Target: a formation energy of −0.18 eV/atom (tolerance 0.03 eV/atom) among 16 crystals of space group Pa-3. I run PBEsol in VASP on one candidate after another. From earlier calculations I already have the volume per atom of each candidate:

<table>
<tr><th>candidate</th><th>volume per atom (Å³)</th></tr>
<tr><td>CdSe2</td><td>24.09</td></tr>
<tr><td>SiN2</td><td>7.31</td></tr>
<tr><td>OsTe2</td><td>21.79</td></tr>
<tr><td>RuSe2</td><td>17.28</td></tr>
<tr><td>CdTe2</td><td>30.09</td></tr>
<tr><td>PdTe2</td><td>23.69</td></tr>
<tr><td>NiS2</td><td>14.02</td></tr>
<tr><td>CuSe2</td><td>18.45</td></tr>
<tr><td>VS2</td><td>15.84</td></tr>
<tr><td>MgF2</td><td>10.05</td></tr>
<tr><td>BaSb2</td><td>44.11</td></tr>
<tr><td>FeSb2</td><td>20.36</td></tr>
<tr><td>ZnSe2</td><td>20.28</td></tr>
<tr><td>MnSe2</td><td>16.25</td></tr>
<tr><td>RhSe2</td><td>17.92</td></tr>
<tr><td>GeP2</td><td>17.39</td></tr>
</table>

Among crystals of space group Pa-3, a larger volume per atom has mostly gone with a higher formation energy in earlier results, so I let the volume per atom guide my choice. I begin with MgF2 and get −3.52 eV/atom. Since the value is too low, I pick BaSb2, whose volume per atom is larger at 44.11 Å³. Result: −0.18 eV/atom. It matches −0.18 eV/atom within the tolerance, so this is the crystal I wanted.